At what biaxial strain in the (001) plane does HfSnSe2S2 (Cm) reach a volume per atom of 26.266 Å³, within 0.050 Å³? I addressed this with a series of optB88-vdW calculations in CP2K. Calculations can be carried out only at the following settings: 0, +0.8, +1.6 and +2.4 %.

I started the search at 0 %, which gave 25.650 Å³. The value obtained so far was too low. Since stretching a crystal usually gives it more volume, I chose +1.6 % as the next setting, which gave 26.270 Å³. This is close enough to 26.266 Å³ to fall within the tolerance, so no further runs were needed. Interpolating between the runs, exactly 26.266 Å³ would be reached at about +1.590 %.